Which biaxial strain in the (0001) plane brings the mean nearest-neighbour distance of Zn4HgSe2S3 (Cm) to a set value?

For Zn4HgSe2S3 (Cm), find the biaxial strain in the (0001) plane that gives a mean nearest-neighbour distance of 2.393 Å, to within 0.001 Å. You compute each setting with WC in SIESTA 5.4.2. For this task, you pick your runs from -2, -1, 0, +1 and +2 % and from nothing else.

The first run, at 0 %, gives 2.385 Å.

The current value is too low. From physics we know that stretching a crystal usually moves its atoms apart, so +1 % is the sensible next choice. It yields 2.393 Å. With this result the search is complete.